Screening crystals of space group Cmc2_1 for a given minimum direct gap

This section searches 8 crystals of space group Cmc2_1 for one with a minimum direct gap of 7.7 eV within 0.3 eV. Each candidate's minimum direct gap is calculated in turn with GLLB-SC, using GPAW. Prior to these calculations, all structures had been relaxed using rev-vdW-DF2.

The mean atomic mass is already known for every candidate and is listed below.

```
candidate  mean atomic mass (u)
GeSnO2                     55.8
HCl                        18.2
HI                         64.0
HBr                        40.5
GeO                        44.3
AsN                        44.5
SnO                        67.4
HF                         10.0
```

Among crystals of space group Cmc2_1, a higher mean atomic mass has mostly gone with a smaller minimum direct gap in earlier results. This trend is used to choose which candidate to try. A first calculation, for HCl, returns 9.8 eV. This is too high, so a crystal with a higher mean atomic mass comes next: HBr, whose mean atomic mass is 40.5 u. It gives 7.8 eV. HBr meets the target with 7.8 eV, after two runs.